### Adjusting the density of CdS (zinc blende) by share of Cd replaced by Mg

The question addressed here is which share of Cd replaced by Mg gives CdS (zinc blende) a density of 4.17 g/cm³, with a tolerance of 0.10 g/cm³. The answer is obtained from PBEsol calculations in VASP 6.6.1. The set of admissible settings is restricted to 0, 25, 50, 75 and 100 %.

At 0 %, the starting point, the calculation returns 4.84 g/cm³. With the first run placed at the limit of the range and its value above the target, the choice of direction is fixed. The workflow proceeds to 50 %, for which the result is 3.53 g/cm³. From the last two points, a linear estimate puts the target at roughly 26 %. Using 25 %, the nearest available setting, the calculation gives 4.20 g/cm³. The result matches the target within the tolerance, and the workflow stops after three runs.